Choice of the biaxial strain in the (001) plane for a given in-plane stress of Ca2GeO4 (I4/mmm)

At which biaxial strain in the (001) plane does the in-plane stress of Ca2GeO4 (I4/mmm) reach 3.7 GPa, within 0.4 GPa? We answer this with HSE06 calculations in VASP. Only the settings -1.5, -0.75, +0.75 and +1.5 % can be used.

A first calculation at +0.75 % yields 1.9 GPa. So far the value is too low. We know that more stretching needs more tensile stress. The search therefore moves to +1.5 % and obtains 3.6 GPa. That is close enough to 3.7 GPa. No further runs are needed.